# Locating the pressure at which Sr2TiSnO6 (I4/m) attains a given density

Using SIESTA with LDA, we determine the pressure at which the density of Sr2TiSnO6 (I4/m) comes to 5.990 g/cm³, allowing a tolerance of 0.010 g/cm³. Runs are limited to 0, 2, 4, 6 and 8 GPa, and no intermediate settings are available.

We begin at 0 GPa, which gives 5.928 g/cm³.

So far the value is too low. It is known that pressure raises the density. The search therefore moves to 2 GPa, which gives 5.992 g/cm³. This agrees with the target of 5.990 g/cm³ within the tolerance, and the search ends after two runs.